Calculations with PBE in CP2K were used to find the thickness of a hydrogen-capped film with (111) faces at which Si (diamond) has an ionisation energy of 4.755 eV, within 0.009 eV. Before these calculations, the structures were relaxed with PBEsol. Runs can only be carried out at the following settings: 6.3, 9.4, 12.5 and 15.7 Å.

First, a run at 6.3 Å was made, giving 4.910 eV. Since the first run already used an extreme setting and its value came out too high, the search could only continue in one direction. The next run was made at 9.4 Å, which gave 4.809 eV. This moved toward the target but not far enough, and the next run was made further on, at 12.5 Å. It gave 4.754 eV. This lies within the tolerance, and the search was stopped after three runs.